Using the unnamed code with r2SCAN+D3(BJ), we search for the share of Ti replaced by Zr at which the lattice parameter c of TiSiGe (Fdd2) equals 8.36 Å to within 0.01 Å. We are restricted here to a fixed set of settings, namely 0, 8.33, 12.5 and 25 %.

We begin at 25 %, which gives 8.48 Å. Too high at the first, end-of-range setting. That leaves settings on one side only. The next, 12.5 %, gives 8.42 Å.

That step helped, though not enough, so we continue to 8.33 %. The result there is 8.40 Å. Since the last step went the right way without going far enough, we take 0 %, further along. It yields 8.36 Å. Since this falls within the tolerance, the search ends after four runs.

For reference, here are all of these runs again, in the order in which they were made.

```
share replaced (%),c (Å)
25,8.48
12.5,8.42
8.33,8.40
0,8.36
```